Which of the crystals that contain sulfur has the wanted formation energy?

Among 17 crystals that contain sulfur, we want one whose formation energy is -0.30 eV/atom, within 0.05 eV/atom. The formation energy comes from PBEsol calculations in VASP, one crystal at a time.

Each candidate has a known mean atomic mass. You find it in the following table.

| candidate | structure | mean atomic mass (u) |
|---|---|---|
| Al2CS | P-4m2 | 24.51 |
| In4CdAs4S | R3m | 90.34 |
| CaTi2S4 | I4_1/amd | 37.72 |
| SrPbS3 | R3m | 78.20 |
| Sn4TeSeS2 | Pmmm | 93.19 |
| Sn2Pb4TeSeS4 | C2 | 116.75 |
| ZrCrAgS4 | P2_1/m | 54.19 |
| MgCdSeS | Pc | 61.94 |
| GaAuS2 | R-3m | 82.70 |
| Zn10TeSe8S | Cm | 72.26 |
| Zn4Te2SeS | P-42m | 78.47 |
| ZnAl2S4 | spinel | 35.37 |
| Cd5PbSe3S3 | P3m1 | 91.86 |
| Zn3CdSeS3 | P3m1 | 60.46 |
| Sn3Te2S | P-3m1 | 107.23 |
| Lu2ZnS4 | spinel | 77.65 |
| MgZn4S3O2 | Imm2 | 41.40 |

Earlier results for crystals that contain sulfur show a pattern. Those with a higher mean atomic mass mostly have a higher formation energy. This guides our choice. We start with Cd5PbSe3S3. Its formation energy comes out as -0.52 eV/atom. This falls short. We try Sn3Te2S, with a higher mean atomic mass of 107.23 u. It gives -0.33 eV/atom. This is the crystal we were looking for.